# Picking one of the crystals of three elements by its band gap

Here we ask which of 13 crystals of three elements comes within 0.2 eV of a band gap of 4.5 eV. Calculations with HSE06@PBE in GPAW are run for one candidate after another. Before these calculations, all structures were relaxed with PBEsol. The table below lists the mean atomic mass of each candidate, which is already known.

```json
[
  {"candidate": "BaAg2O2", "structure": "I4_1/amd", "mean atomic mass (u)": 77.01},
  {"candidate": "RbC2N3", "structure": "Pbcm", "mean atomic mass (u)": 25.25},
  {"candidate": "Zn3CdSe4", "structure": "Cm", "mean atomic mass (u)": 78.05},
  {"candidate": "Li6Br3N", "structure": "Fm-3m", "mean atomic mass (u)": 29.54},
  {"candidate": "InAlSb2", "structure": "F-43m", "mean atomic mass (u)": 96.33},
  {"candidate": "CdPb2Cl6", "structure": "P-31m", "mean atomic mass (u)": 82.17},
  {"candidate": "Hf3SiO8", "structure": "Immm", "mean atomic mass (u)": 57.63},
  {"candidate": "Ba2BrN", "structure": "R-3m", "mean atomic mass (u)": 92.14},
  {"candidate": "La3GeI5", "structure": "P-1", "mean atomic mass (u)": 124.87},
  {"candidate": "Si2As2O", "structure": "Cmc2_1", "mean atomic mass (u)": 44.40},
  {"candidate": "TaPO5", "structure": "P4/nmm", "mean atomic mass (u)": 41.70},
  {"candidate": "Ba2PI", "structure": "R-3m", "mean atomic mass (u)": 108.13},
  {"candidate": "SrCaF4", "structure": "P4/mmm", "mean atomic mass (u)": 33.95}
]
```

Earlier results show that, for crystals of three elements, the band gap is mostly smaller where the mean atomic mass is higher. This is the rule we use to pick candidates.

We begin with Ba2BrN, which gives 2.0 eV.

The result is below the target. We therefore move to a lower mean atomic mass and try Hf3SiO8 (57.63 u), which gives 4.6 eV.

So this crystal is the one we were searching for, and we can stop here.